For MoSi2 (I4/mmm), the task is to find the biaxial strain in the (110) plane at which the strain normal to the plane comes to -0.36 %, give or take 0.07 %. The runs were done with PBE in VASP 6.6.1. Keep in mind that we can only run the calculations at -2, -1, +1 and +2 %, so the answer has to be one of those settings.

I started at -2 %, which gives 0.70 %. The current result is too high, and a crystal that is stretched in a plane usually gets thinner across it. Putting those two together, the next setting to try was +1 %. It gave -0.34 %. Since this is within the tolerance, the search is finished, with two runs in total.